The volume per atom of Ti5AlRuC3 (R3m) as a function of strain along [0001] under uniaxial stress

This section follows a search for the strain along [0001] under uniaxial stress at which the volume per atom of Ti5AlRuC3 (R3m) equals 12.91 Å³ within 0.01 Å³, using MACE-MPA-0 in MACE. It is worth keeping in mind that the runs are limited to a fixed set of settings, namely 0, +1, +2 and +3 %.

The search begins at 0 %, where the value is 12.68 Å³. As stretching a crystal usually gives it more volume, and the present value is too low, the search moves towards +2 %. With this setting we obtain 12.83 Å³. A linear estimate based on the last two runs places the target at roughly +3.1 %. At +3 %, the closest setting we can use, the result is 12.91 Å³. This agrees with the target within the tolerance, which concludes the search.